### Which biaxial strain in the (001) plane gives TiAlPd4I2 (Imm2) the density of states near the Fermi level we want?

Using LDA in SIESTA, I look for the biaxial strain in the (001) plane at which the density of states near the Fermi level of TiAlPd4I2 (Imm2) equals 0.78 states/eV per atom, within 0.01 states/eV per atom. The crystal structures come from an earlier relaxation with PBE+D3(BJ). You can choose among -1.2, 0, +1.2 and +2.4 %, since these are the settings at which runs can be done.

I begin with 0 %, which yields 0.76 states/eV per atom. Since the result is too low and one run shows no direction, I add a run at +2.4 %. It gives 0.67 states/eV per atom.

The last step went the wrong way, so I try -1.2 %, on the other side. This gives 0.78 states/eV per atom. This is within the tolerance of the target, so I stop here after three runs.

I summarize the runs described so far in this table, keeping the order in which they were done.

| strain (%) | DOS within 0.2 eV of the Fermi level (states/eV per atom) |
|---|---|
| 0 | 0.76 |
| 2.4 | 0.67 |
| -1.2 | 0.78 |